The aim is to find, among 12 crystals that contain bismuth, one with a band gap of 3.914 eV to within 0.100 eV. Candidates are calculated one after another using optB88-vdW in SIESTA. The calculations start from structures previously relaxed with PBEsol. Listed below is the mean atomic mass of each candidate, known before the search.

| candidate | structure | mean atomic mass (u) |
|---|---|---|
| SrZrBi2 | R-3m | 149.20 |
| Ge2Bi2Te3Se2 | Cm | 122.66 |
| Ga2In2Bi2SbAs | R3m | 122.97 |
| LaBi2 | Cmce | 185.62 |
| TlBiTeSe | R3m | 154.98 |
| Cs2LiBiCl6 | Fm-3m | 69.44 |
| LiBiTeSe | Pmn2_1 | 105.62 |
| FeRuBi2O6 | P4/mmm | 67.09 |
| GaIn3Bi4 | I-42m | 156.26 |
| InBiS3 | P2_1/m | 84.00 |
| K2BiPCO7 | P2_1/m | 36.85 |
| Sn2Bi2O7 | Fd-3m | 69.76 |

Among crystals that contain bismuth, a higher mean atomic mass has mostly gone with a smaller band gap in earlier results. The choice of candidate follows this.

As a starting point, Cs2LiBiCl6 is calculated, giving a band gap of 3.589 eV.

A lower mean atomic mass is needed after this low result, and FeRuBi2O6, at 67.09 u, is calculated next, giving 0.000 eV.

With FeRuBi2O6, the value moves away from the target despite the rule of thumb, so the mean atomic mass cannot be all that counts. The search proceeds. Since the result falls short of the target, the next candidate is K2BiPCO7, with a lower mean atomic mass of 36.85 u. Its result is 3.919 eV.

At 3.919 eV, the result for K2BiPCO7 lies within the tolerance, completing the search after three runs.